Search over pressure for the mean nearest-neighbour distance of Nb (bcc)

This search looks for the pressure at which the mean nearest-neighbour distance of Nb (bcc) comes to 2.7743 Å, to within 0.0030 Å. PBEsol calculations, run in VASP. We can compute at 0, 4, 8 and 12 GPa, and at no setting in between.

The first calculation, at 0 GPa, returns 2.8291 Å.

Current result: too high. Because pressure usually brings the atoms closer together, 4 GPa is the setting to try next. The run gives 2.8099 Å.

A straight line through the last two runs reaches the target near 11.4 GPa. Nearest available setting 12 GPa gives 2.7758 Å.

Done: 2.7758 Å at 12 GPa. Three runs in all.